### The biaxial strain in the (001) plane that gives Cu3AsS4 (Pmn2_1) a chosen in-plane stress

Calculations with PET-MAD-S 1.6, run in UPET 0.3.1, were used to find the biaxial strain in the (001) plane that brings the in-plane stress of Cu3AsS4 (Pmn2_1) to 1.057 GPa, allowing a deviation of 0.200 GPa. For this question the available runs cover -1.5, -0.75, +0.75 and +1.5 % only.

A first calculation at −0.75 % returns −1.268 GPa. Given that more stretching needs more tensile stress, a result that is too low calls for a move toward +0.75 %. The run there gives 1.190 GPa. The target of 1.057 GPa is met at +0.75 %, where the value is 1.190 GPa, after two runs in total.